Suppose we want the density of La2SO2 (P-3m1) to be 5.73 g/cm³, within 0.01 g/cm³. At which biaxial strain in the (0001) plane does this happen? We find out through calculations with PBE+D3(BJ), run in SIESTA. Only 0, +0.8, +1.6 and +2.4 % are available as settings for the runs, and any answer must be chosen from among them.

We begin with a first run at 0 %, which gives 5.78 g/cm³.
Since the result so far is too high and since stretching a crystal usually lowers its density, the sensible next step is +1.6 %. Running it gives 5.68 g/cm³.
If we draw a straight line through the two most recent results, it meets the target near +0.80 %. We therefore run at +0.8 %, the closest available setting, and get 5.73 g/cm³.
That result is close enough to the target, 5.73 g/cm³, and the search ends after three runs.